**Lattice parameter c of Zr2HfGeO8 (Amm2) as a function of pressure**

We determine, with r2SCAN in VASP, the pressure at which Zr2HfGeO8 (Amm2) attains a lattice parameter c of 10.493 Å to within 0.009 Å. The accessible settings are restricted to 0, 1.5, 3, 4.5 and 6 GPa.

The run at 1.5 GPa returns 10.627 Å. The result so far is too high. Given that pressure usually shortens the lattice parameters, 3 GPa is run next and yields 10.578 Å. Linear estimation puts the target at about 5.6 GPa. The nearest setting available is 6 GPa, giving 10.491 Å. This is within tolerance, and the search ends.